## Determination of the pressure that sets the mean nearest-neighbour distance of ZrC (NiAs type)

Target: a mean nearest-neighbour distance of 2.332 Å for ZrC (NiAs type), within 0.003 Å. Variable: pressure. Method: PET-OMat-S in UPET. The available settings are restricted to 0, 5, 10 and 15 GPa.

At 0 GPa, the first calculation yields 2.358 Å. With the result too high, the search turns to the side indicated by physics: pressure usually brings the atoms closer together. Accordingly, 10 GPa is run next and returns 2.325 Å. The target lies between the results at 0 GPa and 10 GPa, so the next run is at 5 GPa, between them. It gives 2.340 Å. Between 5 GPa and 10 GPa there is no further setting, and the target of 2.332 Å lies between their two results. Neither result is within the tolerance. The best available result is 2.325 Å for 10 GPa. A straight line through both results crosses 2.332 Å at about 7.7 GPa.